The task is to identify which of 13 crystals of space group P1 has a Debye temperature of 384.11 K, within 10.00 K. The Debye temperature is calculated with PET-OMAD-S in UPET 0.3.1, one candidate at a time.

Values of the mean nearest-neighbour distance from earlier calculations are listed below for all candidates.

| candidate | mean nearest-neighbour distance (Å) |
|---|---|
| Al6Ga4In2As3P9 | 2.385 |
| LiZnPTe3Se | 2.422 |
| HfSi2Ge2SnN8 | 1.800 |
| ScAlGaBP4 | 2.187 |
| Cu2HgPbSeS3 | 2.351 |
| Ge2SnPbBi4Te10 | 2.951 |
| AlGa3In8P12 | 2.438 |
| In2CdSnAs3P | 2.575 |
| Ga7Sb3As2P2 | 2.441 |
| Ta3Nb3P2N4 | 2.261 |
| LiZnPTeSe3 | 2.333 |
| Ga5InAs2P4 | 2.384 |
| Mg2WMoH4O10 | 1.540 |

Since earlier results for crystals of space group P1 show a lower Debye temperature mostly where the mean nearest-neighbour distance is larger, the candidates are chosen with this in view.

1. The first candidate is Ge2SnPbBi4Te10, with a calculated Debye temperature of 155.60 K.
2. Since the result is too low, the search moves to a smaller mean nearest-neighbour distance. The candidate Cu2HgPbSeS3, whose mean nearest-neighbour distance is 2.351 Å, gives 186.59 K.
3. As the result falls short of the target, the next candidate should have a smaller mean nearest-neighbour distance. HfSi2Ge2SnN8, at 1.800 Å, is chosen and yields 525.77 K.
4. The last two results, joined by a straight line, point to a mean nearest-neighbour distance of about 2.030 Å. Calculation for the nearest remaining candidate, ScAlGaBP4 with 2.187 Å, returns 381.17 K.

It is thus the crystal that was sought, and the search ends here.